The task is to find, among 11 crystals of space group P-3m1, the one with a Young's modulus of 227.93 GPa within 10.00 GPa. Calculations with PET-MAD-S 1.6 in UPET 0.3.1 treat the candidates one by one.

The table below lists the mean nearest-neighbour distance for each candidate, taken from earlier calculations.

```
candidate	mean nearest-neighbour distance (Å)
Cs4PdPtC4	2.23
TaNbVC3	2.17
Hf6CN5	2.26
Zr6CN5	2.30
LaY2Cd3	3.23
BaCd2As2	2.86
AlGaRh2	2.58
Sc2GaN3	2.19
SiGe	2.40
BaCd2Sb2	3.02
BaCd2P2	2.79
```

Earlier results for crystals of space group P-3m1 show that those with a larger mean nearest-neighbour distance mostly have a lower Young's modulus. This guides the choice of candidates.

1. The first result, for Sc2GaN3, is 309.21 GPa.
2. Since the value lies above the target, the search picks Zr6CN5, whose mean nearest-neighbour distance of 2.30 Å is larger. It gives 344.95 GPa.
3. With Zr6CN5, the result drifts away from the target, so the rule based on the mean nearest-neighbour distance does not hold here. Since the value lies above the target, the search picks AlGaRh2, whose mean nearest-neighbour distance of 2.58 Å is larger. It gives 222.58 GPa.

The crystal therefore fits the target, which ends the search.